For Co4Si3Ge (R3), the biaxial strain in the (0001) plane is adjusted until the calculated strain normal to the plane lies within 0.100 % of 1.299 %. All runs use PBE in GPAW. Calculations are available only at the following settings: -1.5, -0.75, +0.75 and +1.5 %.

At +1.5 % the calculation yields -1.079 %. It is known that a crystal that is stretched in a plane usually gets thinner across it. With the present value too low, the next run uses -0.75 % and gives 0.604 %. A straight line through the last two runs reaches the target at about -1.68 %. The nearest available setting is -1.5 %, which gives 1.238 %. The deviation from 1.299 % is within the tolerance. The search is complete after three runs.